# Which of the crystals of space group P4/mmm that contain nitrogen has the wanted density of states near the Fermi level?

We looked for a crystal among 9 crystals of space group P4/mmm that contain nitrogen whose density of states near the Fermi level is 0.23 states/eV per atom, with a tolerance of 0.02 states/eV per atom. Each candidate was calculated in turn with PBEsol in GPAW.

We start from the volumes per atom of the candidates, which were calculated before:

```
candidate  volume per atom (Å³)
TaNbN2                   10.465
TaMoN2                   10.201
NbMoN2                   10.153
TiNbCN                   10.183
TiVCN                     9.156
Na4MnSN2                 15.150
BaNa2IN                  25.799
VMoN2                     9.262
Mn2Co2N                  10.095
```

Previous results for crystals of space group P4/mmm that contain nitrogen suggest that the volume per atom and the density of states near the Fermi level tend to move in opposite directions: a larger volume per atom mostly means a lower density of states near the Fermi level. We let this guide our choice.

1. The first candidate is TiNbCN, and its density of states near the Fermi level comes out as 0.37 states/eV per atom.
2. This is higher than we want, so we went to TaNbN2, whose volume per atom of 10.465 Å³ is larger. We get 0.39 states/eV per atom.
3. For TaNbN2, the result moved away from the target, against the rule of thumb, so the volume per atom is not all that counts. We carried on with the search. With the result above the target, I move to Na4MnSN2, whose volume per atom of 15.150 Å³ is larger. The calculation gives 0.23 states/eV per atom.

This matches 0.23 states/eV per atom within the tolerance, so the search is over.